Among 10 crystals that contain antimony, I looked for one with a Young's modulus of 41.4 GPa, within 2.0 GPa. I calculated the Young's modulus with PET-OMat-S+D3(BJ) in UPET 0.3.1, one candidate at a time. The table below lists the mean nearest-neighbour distance of each candidate, taken from earlier calculations.

| candidate | mean nearest-neighbour distance (Å) |
|---|---|
| Ga4In4Sb4As3P (P3m1) | 2.534 |
| Ga3SbAsP (Cm) | 2.439 |
| Co4SbAs3S4 (R3) | 2.288 |
| Bi2Sb4Te6Se3 (C2/m) | 2.990 |
| SbAsS3 (C2/m) | 2.393 |
| Al2In3SbP4 (Cm) | 2.463 |
| Sb2As2Te3SeS2 (P-1) | 2.626 |
| BiSb3Te4Se2 (Pm) | 2.946 |
| AlGaIn4Sb6 (Cm) | 2.732 |
| Ga2In2Sb3As (Cm) | 2.609 |

The choice of candidates follows earlier results for crystals that contain antimony: there, those whose mean nearest-neighbour distance is larger mostly have a Young's modulus that is lower.

I calculated Ga3SbAsP first. The result was 93.1 GPa.

Since the result was too high, the next candidate needed a larger mean nearest-neighbour distance. I chose Sb2As2Te3SeS2, with 2.626 Å, and got 45.8 GPa.

The value lies above the target, so I went on to AlGaIn4Sb6, whose mean nearest-neighbour distance is larger (2.732 Å). It gave 52.7 GPa.

AlGaIn4Sb6 did not follow the rule of thumb: its result moved away from the target. So the mean nearest-neighbour distance is only part of the picture, and the search continued. To bring the value down, I turned to a crystal with a larger mean nearest-neighbour distance. That was BiSb3Te4Se2, at 2.946 Å, which gave 43.0 GPa.

The value is close enough to 41.4 GPa, so this crystal is the one I wanted, found after four runs.